**A target elastic constant C33 among crystals of space group P-3m1**

The question is which of 11 crystals of space group P-3m1 has an elastic constant C33 of 206.49 GPa, to within 10.00 GPa. Candidates are calculated one after the other with MACE-MPA-0+D3(BJ) in MACE. The mean nearest-neighbour distance of every candidate is known from earlier calculations. The following table collects these values.

| candidate | mean nearest-neighbour distance (Å) |
|---|---|
| YScAl2O6 | 1.9243 |
| SrCa2Se3 | 2.9831 |
| Lu2GaInO6 | 2.1383 |
| SrCa2S3 | 2.8639 |
| SiSn3Se8 | 2.6588 |
| Ba2CaTi3O9 | 2.1385 |
| LaYAl2O6 | 1.9496 |
| BaSr2Ti3O9 | 2.1305 |
| LuYAl2O6 | 1.9295 |
| SrCa2Te3 | 3.1808 |
| BaHfSb2O8 | 1.9769 |

For crystals of space group P-3m1, the elastic constant C33 has mostly decreased as the mean nearest-neighbour distance increased in earlier results. The choice of the next candidate follows this pattern.

First, BaSr2Ti3O9 is examined. Its elastic constant C33 is 335.21 GPa. The result is above the target. Moving to a larger mean nearest-neighbour distance leads to SiSn3Se8, whose mean nearest-neighbour distance is 2.6588 Å. The calculation gives 27.48 GPa. The target lies above this value. The next crystal should have a smaller mean nearest-neighbour distance, and Lu2GaInO6, at 2.1383 Å, is chosen. Its result is 203.44 GPa. This crystal meets the target of 206.49 GPa within the tolerance. Three runs were needed in total.